Using PW91 in VASP, we searched for the biaxial strain in the (110) plane that brings the maximum atomic spin moment of MnFeNi6 (P4/mmm) to 3.357 μB, with a tolerance of 0.007 μB. Before these calculations, the crystal structures had been relaxed with PBE. The set of settings we were able to run comprises -2.4, -1.2, 0, +1.2 and +2.4 % and nothing else.

The first run, at 0 %, gave 3.297 μB. The result lay too low. To learn which way to move, we ran a second calculation at +1.2 %, giving 3.329 μB. Following a straight line through the previous two results, we expected to meet the target at about +2.2 %. The closest available setting, +2.4 %, gave 3.360 μB. That is close enough to the target of 3.357 μB, and no further runs were needed.